## Status of the search among films that contain sodium for a wanted electron affinity

Among 9 films that contain sodium, I am looking for one with an electron affinity of 2.797 eV, within 0.100 eV. I calculate the electron affinity one candidate at a time with LDA in SIESTA 5.4.2. Before these calculations, the structures had been relaxed with PBEsol.

Before choosing, I collected the band gap of each candidate from earlier calculations, as shown in the following table.

| candidate | crystal structure | film | band gap (eV) |
|---|---|---|---|
| Na3LiS4(11-20) | P-6m2 | 6.5 Å | 1.084 |
| NaAgBrCl(11-20) | R3m | 6.1 Å | 2.573 |
| NaPN2(110) | I-42d | 7.0 Å | 2.821 |
| NaLiSb2Se4(010) | Cm | 8.6 Å | 0.377 |
| CsNa3O2(100) | C2/m | 6.7 Å | 1.112 |
| Na2PS3(110) | C2/m | 16.7 Å | 2.683 |
| Na2SO4(010) | Fddd | 7.3 Å | 4.228 |
| NaLiS2(010) | C2/m | 9.2 Å | 1.175 |
| Na2CdSnTe4(100) | I-42m | 8.2 Å | 0.993 |

Earlier results for films that contain sodium indicate that the electron affinity tends to be smaller when the band gap is larger, so I chose candidates with this in mind.

I started with NaLiSb2Se4(010). Its electron affinity comes out as 4.704 eV.

Since the result is too high, I moved to NaAgBrCl(11-20), whose band gap is larger at 2.573 eV. The result is 2.831 eV.

This is the crystal I was looking for, so the search ends after two runs.